### ZnAl2GeO6 (P-6m2): choosing the pressure to reach a given lattice parameter c

I searched for the pressure at which the calculated lattice parameter c of ZnAl2GeO6 (P-6m2) equals 12.15 Å within 0.02 Å. All runs used r2SCAN+D3(BJ) in VASP. Only a fixed set of settings could be run, namely 0, 1.5, 3 and 4.5 GPa.

The first run, at 1.5 GPa, gave 12.04 Å. The last result was too low, and because pressure usually shortens the lattice parameters, the following run used 0 GPa. It returned 12.15 Å. This falls within the tolerance, and the search was complete.